## Finding the biaxial strain in the (0001) plane at which Zn2GaIn3O8 (R-3m) reaches a chosen mean nearest-neighbour distance

Using UPET with PET-OMat-S, several runs were made to find the biaxial strain in the (0001) plane at which Zn2GaIn3O8 (R-3m) has a mean nearest-neighbour distance of 2.058 Å, allowing a difference of 0.002 Å. Only a fixed set of settings is available for the runs, namely -2.4, -1.2, 0, +1.2 and +2.4 %.

Starting at 0 %, the calculated value is 2.071 Å.

The current result is too high. From physics it is known that stretching a crystal usually moves its atoms apart. Following this, the next run used -2.4 % and gave 2.047 Å.

The last two results suggest, using a straight line, that the target lies at about -1.3 %. The run at -1.2 %, the nearest available setting, gives 2.059 Å.

The result is within the tolerance, so the search is complete after three runs.